A degree of spin polarisation near the Fermi level of 25.78 %, within 2.00 %, is sought among 8 crystals of three elements. For this purpose, the candidates are calculated individually with GPAW 26.7.0 at the RPBE level.

The table below summarizes the mean atomic mass of each candidate, which does not need to be calculated.

<table>
<tr><th>candidate</th><th>structure</th><th>mean atomic mass (u)</th></tr>
<tr><td>LaMn2Si2</td><td>I4/mmm</td><td>60.99</td></tr>
<tr><td>HfCoSi</td><td>half-Heusler</td><td>88.50</td></tr>
<tr><td>TiInAs2</td><td>P3m1</td><td>78.13</td></tr>
<tr><td>HfRuN2</td><td>P4/mmm</td><td>76.89</td></tr>
<tr><td>Mn2TeO</td><td>P3m1</td><td>63.37</td></tr>
<tr><td>HfCrN2</td><td>P4/mmm</td><td>64.62</td></tr>
<tr><td>MnNiGe</td><td>P6_3/mmc</td><td>62.09</td></tr>
<tr><td>Co2AgSn</td><td>F-43m</td><td>86.11</td></tr>
</table>

The choice of the next candidate was guided by earlier results for crystals of three elements, according to which the degree of spin polarisation near the Fermi level mostly rises with the mean atomic mass. The calculation for Co2AgSn, chosen as the first candidate, gives 72.49 %. A crystal with a lower mean atomic mass is required because the result lies above the target. LaMn2Si2, with a mean atomic mass of 60.99 u, is calculated next and gives 25.13 %. As this value lies within the tolerance of the target, the search among the crystals was concluded with this candidate.